**Thickness of a film with (100) faces as a means of setting the ionisation energy of GaAlAs2 (Pmn2_1)**

This study identifies, by calculation, the thickness of a film with (100) faces required for the ionisation energy of GaAlAs2 (Pmn2_1) to equal 5.513 eV within 0.004 eV. All runs use HSE06@PBE as implemented in GPAW. All structures had been optimised with r2SCAN before the present calculations. No settings other than 6.1, 8.1, 10.1 and 12.2 Å were included in the calculations.

The first calculation, at 6.1 Å, gives 5.612 eV. With the extreme setting yielding an excessive value in the first run, the remaining candidates all lie on a single side. The subsequent calculation at 10.1 Å returns 5.526 eV. The direction of the last step was correct but its size too small. Continuing to 12.2 Å gives 5.516 eV. The target is reproduced within the tolerance, and the search terminates at this point.